Question: which of 14 crystals that contain tin has an effective electron mass of 0.22 mₑ, within 0.02 mₑ? The effective electron mass is calculated with GLLB-SC in GPAW 26.7.0, one candidate at a time. Relaxation of the structures was done first, with PBE.

The minimum direct gap of each candidate is known from earlier calculations and listed below.

```
candidate    structure  minimum direct gap (eV)
MgHg3Sn2Se8         C2                      1.1
Mg6ZnSnSe8        C2/m                      2.0
Ge5SnN8          F-43m                      2.4
Sn3N4            I-43d                      1.0
Hf3SnO8         P4/mmm                      3.7
Si7GeSn2            Cm                      0.9
HfGeSn2O8         Imm2                      3.5
MgZn2SnO4        P-42m                      1.8
Si4Sn               Cm                      0.8
Zn2GeSnN4           Pc                      1.5
Si3SnO8           Cmmm                      5.7
Si2SnO6           C222                      6.2
SnO2          P4_2/mnm                      2.6
Si6Ge5Sn            Cm                      0.5
```

In earlier results for crystals that contain tin, minimum direct gaps and effective electron masses mostly rise together. A larger minimum direct gap thus suggests a larger effective electron mass. The first candidate is MgHg3Sn2Se8. Its effective electron mass comes out as 0.11 mₑ. The result is below the target. A larger minimum direct gap is needed, so Ge5SnN8 (2.4 eV) comes next and gives 0.16 mₑ. Drawing a straight line through the last two results gives a minimum direct gap of about 4.0 eV. The closest remaining crystal is Hf3SnO8, at 3.7 eV, with 0.46 mₑ. By a straight line through the last two points, the target lies near a minimum direct gap of 2.7 eV. SnO2, with 2.6 eV, comes closest and gives 0.23 mₑ. This crystal meets the target 0.22 mₑ, and the search ends.